# Pressure and the density of Si7Ge4PbC4 (P3m1)

The question addressed here is at which pressure the density of Si7Ge4PbC4 (P3m1) comes to 5.23 g/cm³, allowing a deviation of 0.02 g/cm³. Calculations with PET-OMat-S, run in UPET 0.3.1, are used to answer it. The settings available for runs are 0, 2.5, 5 and 7.5 GPa, and each run uses exactly one of them.

The first run, at 0 GPa, gives 4.85 g/cm³. The result up to here was too low. Given that pressure raises the density, the appropriate next setting was 2.5 GPa, and it gave 5.01 g/cm³. A linear estimate from the last two runs places the target near 5.9 GPa, so the next run is made at the nearest available setting, 5 GPa. It yields 5.10 g/cm³. Drawing a straight line through the two most recent results puts the target at about 8.6 GPa. The closest setting that can be used is 7.5 GPa, which gives 5.23 g/cm³. As this lies within the tolerance of the target, the search ended at this point.